This entry determines the biaxial strain in the (010) plane at which AlIn2AsN2 (Pm) attains a volume per atom of 17.190 Å³, within a tolerance of 0.030 Å³. The calculations use PBEsol and were run in the unnamed plane-wave code. It should be understood that results can be obtained solely at -1.6, -0.8, 0, +0.8 and +1.6 %.

The initial run is made at 0 %. It gives 16.922 Å³.

The value obtained so far is too low. Since stretching a crystal usually gives it more volume, the next run is made at +1.6 %, which gives 17.180 Å³. This value lies within the tolerance, so no further runs are needed.